**Target minimum direct gap: a search through films with (010) faces**

This search covers 13 films with (010) faces. It looks for a minimum direct gap of 2.1 eV, within 0.1 eV. Each run is an r2SCAN calculation in the unnamed code for a single candidate. Known values of the mean nearest-neighbour distance from earlier calculations are listed for all candidates.

| candidate | crystal structure | film | mean nearest-neighbour distance (Å) |
|---|---|---|---|
| NbAlO4(010) | Pbcn | 16.9 Å | 1.848 |
| ScAlN2(010) | Pna2_1 | 3.4 Å | 1.842 |
| RuAs2(010) | Pnnm | 15.4 Å | 2.428 |
| SrCa4O5(010) | C2/m | 6.8 Å | 2.246 |
| SrS3(010) | Aea2 | 4.0 Å | 2.313 |
| TiO2(010) | Pbca | 13.9 Å | 1.867 |
| Mg2ZnCdO4(010) | Amm2 | 12.0 Å | 1.959 |
| AlGa4InN6(010) | Cm | 9.8 Å | 1.901 |
| Mg2SnS3(010) | Immm | 8.2 Å | 2.623 |
| In2O3(010) | Pbcn | 11.0 Å | 2.111 |
| AlInP2(010) | Pmc2_1 | 13.8 Å | 2.415 |
| Cd2Ag3BiO6(010) | C2/m | 10.1 Å | 2.104 |
| CdPbAsP(010) | Cc | 8.6 Å | 2.588 |

Earlier results cover films with (010) faces. Within this group, the minimum direct gap is mostly smaller when the mean nearest-neighbour distance is larger. This trend guides the next choice.

RuAs2(010) is calculated first. It gives 0.5 eV.

Since the value is too low, Mg2ZnCdO4(010) follows. Its mean nearest-neighbour distance of 1.959 Å is smaller. The calculation gives 1.5 eV.

The last result is too low. A crystal with a smaller mean nearest-neighbour distance is next. This is ScAlN2(010), with a mean nearest-neighbour distance of 1.842 Å. It gives 2.5 eV.

The target should lie near a mean nearest-neighbour distance of 1.889 Å, by a straight line through the last two results. AlGa4InN6(010) has 1.901 Å, the nearest value left. The calculation gives 2.1 eV.

This crystal is the one sought. The search ends after four runs.